Finding the pressure at which Ba2HgB2O6 (R-3m) reaches a target band gap

To answer at which pressure the band gap of Ba2HgB2O6 (R-3m) reaches 1.871 eV within 0.020 eV, runs with PBE in GPAW are carried out. Only the settings 0, 2.5, 5 and 7.5 GPa were available for the runs.

The first run, at 0 GPa, gives 1.555 eV.

Because the opening run already used the outermost setting and came out too low, the search could move in one direction only. The next run used 2.5 GPa, with the result 1.751 eV.

The last two runs, joined by a straight line, place the target at about 4.0 GPa. At 5 GPa, the nearest setting to that, the result is 1.867 eV.

With this value inside the tolerance, the search is complete after three runs.